Which of these 13 crystals of space group Cm has a shear modulus of 36 GPa, within 2 GPa? I answered this with SevenNet-0 calculations in SevenNet 0.13.0, one candidate after another.

Below is the mean nearest-neighbour distance of each candidate, taken from earlier calculations.

```
candidate	mean nearest-neighbour distance (Å)
Zn2Al3InO8	1.93
Al3In3Sb4As2	2.65
MgZn4O5	2.00
Al3GaIn2P3N3	2.08
MgZnHgTe3	2.76
Ga2In2SbP3	2.50
Cd3Pb3Te3SeS2	2.92
Al5Cu4Ag	2.49
NiPd2Sb4	2.66
Mg2Zn3CdO6	2.01
Sc3FeBC3	1.89
Gd3GaO6	2.09
Fe2CoPdB2	2.09
```

In earlier results for crystals of space group Cm, the mean nearest-neighbour distance and the shear modulus mostly move in opposite directions, with a larger mean nearest-neighbour distance usually meaning a lower shear modulus. This guides my choice.

The first run, on Al5Cu4Ag, gives 22 GPa. The value falls short, so the next candidate is Gd3GaO6, with the smaller mean nearest-neighbour distance of 2.09 Å. I get 32 GPa. The last two results define a straight line that reaches the target at a mean nearest-neighbour distance of about 1.93 Å. Of the candidates not yet calculated, Zn2Al3InO8 (1.93 Å) is closest, and its result is 63 GPa. Going by a straight line through the last two results, the target lies near a mean nearest-neighbour distance of 2.07 Å. The closest remaining candidate is Al3GaIn2P3N3, at 2.08 Å, which gives 29 GPa. Too low, so I move to a smaller mean nearest-neighbour distance and pick MgZn4O5 (2.00 Å). The result is 39 GPa. Drawing a straight line through the two most recent results, the target corresponds to a mean nearest-neighbour distance of roughly 2.02 Å. Of the candidates left, Mg2Zn3CdO6 (2.01 Å) is nearest, and its result is 37 GPa. This is the crystal I was looking for.